The question addressed is which biaxial strain in the (001) plane gives GeBiSbTe4 (P2) a strain normal to the plane of -2.096 % to within 0.200 %. The answer comes from a series of PBE calculations in GPAW 26.7.0. No runs can be made between the listed settings, which are -2.4, -1.2, +1.2 and +2.4 %.

The search begins at -1.2 %, where the calculation gives 1.089 %. The value obtained so far is too high. Because a crystal that is stretched in a plane usually gets thinner across it, the search moves to +1.2 %, which gives -1.031 %. A straight line through the last two runs reaches the target at about +2.4 %. The nearest available setting is +2.4 %, which gives -2.070 %. This result lies within the tolerance around the target of -2.096 %, so the search stops here after three runs.